# Finding the share of Ga replaced by Al that gives ScGaN2 (R-3m) a target volume per atom

At which share of Ga replaced by Al does the volume per atom of ScGaN2 (R-3m) reach 10.4 Å³, within 0.1 Å³? I answer this with PBE calculations in VASP. Runs were possible only at 0, 33.3, 66.7 and 100 %, so the answer is limited to these settings.

My first run is at 100 % and yields 10.0 Å³. The first run uses the setting at one end of the range and gives a value that is too low. Only settings on one side remain, so 66.7 % comes next. It gives 10.2 Å³. A linear estimate gives about 33 %. The nearest setting to that is 33.3 %, where the result is 10.4 Å³. With this, the search is done. The result is within the tolerance, and it took three runs.